The pressure at which YSc2GaN4 (Cm) reaches a chosen band gap

The aim of this search is to find the pressure at which the band gap of YSc2GaN4 (Cm) reaches 0.51 eV, within 0.01 eV. The question is answered with PBEsol calculations in VASP. Runs can be carried out only at 0, 4, 8, 12 and 16 GPa, so the answer has to be found among these settings.

As a starting point, a run at 0 GPa yields 0.55 eV. The search began at one of the two extreme settings, and the value obtained there was too high. This leaves only the settings on a single side as options, and 8 GPa was run next. It gave 0.47 eV. Drawing a straight line through the last two runs places the target near 4.0 GPa. The closest setting that can be used is 4 GPa, and there the result is 0.51 eV. This is within the tolerance, and the search ends here after three runs.

The following table gathers the runs described above and gives them in the order in which they were done.

```
pressure (GPa)  band gap (eV)
0                        0.55
8                        0.47
4                        0.51
```